# The thickness of a film with (10-10) faces at which VAlC2 (P6_3mc) attains a chosen surface energy

We next determine the thickness of a film with (10-10) faces that gives VAlC2 (P6_3mc) a surface energy of 1.942 J/m², within 0.008 J/m², through a series of PBEsol calculations in Quantum ESPRESSO. Runs are available at 5.7, 8.5, 11.4 and 14.2 Å and at no other settings.

The first run, at 11.4 Å, gives 1.919 J/m². This is too low. We needed a second point to see which direction helps and chose 5.7 Å, which gives 1.674 J/m². The last step went the wrong way, so the next run is on the other side, at 14.2 Å. It gives 1.938 J/m². This is close enough to 1.942 J/m² to satisfy the tolerance, and the search stops at this point.